The task was to find the biaxial strain in the (0001) plane at which the volume per atom of NaCoO2 (R-3m) reached 9.011 Å³, within 0.030 Å³. This was answered with calculations using PET-MAD-S 1.6+D3(BJ) in UPET. Calculations were possible only at -2, -1, 0, +1 and +2 %, so the search was restricted to these settings.

Starting at 0 %, the calculation returned 9.154 Å³. The value at that point was too high. Since stretching a crystal usually gives it more volume, the next run used −1 %, which gave 9.022 Å³. That result was close enough to 9.011 Å³, so the search stopped after two runs.